Search for a target shear modulus among crystals of two elements

Calculations with PBEsol in VASP are used to find, among 10 crystals of two elements, one whose shear modulus equals 165.82 GPa within 4.00 GPa. One candidate is calculated at a time.

Each candidate's volume per atom has already been calculated. The values are given in the table below.

| candidate | volume per atom (Å³) |
|---|---|
| Cd2Pt (antifluorite) | 21.2 |
| VO (Pm-3m) | 9.7 |
| HgPd (P4/mmm) | 17.1 |
| LiAl (Fd-3m) | 15.9 |
| CaIr2 (cubic Laves) | 17.5 |
| Si5Pb (P3m1) | 22.7 |
| NiAs2 (Pa-3) | 15.5 |
| PtPb (NiAs type) | 21.9 |
| W5Mo3 (R32) | 15.8 |
| MoP (Pnma) | 14.2 |

Among crystals of two elements, a larger volume per atom has mostly gone with a lower shear modulus in earlier results, and the search uses this as a guide.

1. The first calculation, for MoP, yields 125.08 GPa.
2. Since the result is below target, VO is chosen for its smaller volume per atom of 9.7 Å³. It gives 163.14 GPa.

The result is close enough to 165.82 GPa, so this is the crystal that was looked for. The search took two runs.